At which biaxial strain in the (110) plane does the volume per atom of OsO2 (rutile) reach 10.29 Å³, within 0.03 Å³? Calculations with PET-OMat-S in UPET should answer this. Keep in mind that runs are restricted to -4.5, -3, -1.5 and 0 %.

The search begins at 0 %, with a result of 10.95 Å³. We are too high at the moment. Since stretching a crystal usually gives it more volume, −3 % is the sensible next step. It comes out at 10.51 Å³.

A straight line through the last two runs reaches the target at about −4.5 %. The nearest available setting is −4.5 %, which gives 10.31 Å³. That is within the tolerance, so the search stops here.

Here are the runs from this text, listed in order.

```
strain (%)  volume per atom (Å³)
0                          10.95
−3                         10.51
−4.5                       10.31
```